### Search among crystals of space group P4/nmm for a target minimum optical phonon frequency

Calculations with PBEsol in the unnamed plane-wave code are made for one candidate after another, to find which of 11 crystals of space group P4/nmm has a minimum optical phonon frequency of 46 cm⁻¹ within 4 cm⁻¹.

The table below lists the bulk modulus for each candidate, taken from earlier calculations.

| candidate | bulk modulus (GPa) |
|---|---|
| LiMgBi | 37 |
| MnZnGe | 121 |
| TiPdSi | 153 |
| NbSiC | 202 |
| ZrWN | 179 |
| YMnC | 110 |
| HfTaC2 | 295 |
| BaCuTe2 | 41 |
| KLaHfO4 | 94 |
| La2SbTe3 | 61 |
| ZrVN | 233 |

For crystals of space group P4/nmm, previous results indicate that the minimum optical phonon frequency is mostly higher where the bulk modulus is higher. Candidates are chosen accordingly.

1. First, TiPdSi is calculated, giving 123 cm⁻¹.
2. The result exceeds the target, so the search turns to a lower bulk modulus. With LiMgBi, whose bulk modulus is 37 GPa, the value is 47 cm⁻¹.

This matches the target of 46 cm⁻¹ within the tolerance, so the search is complete.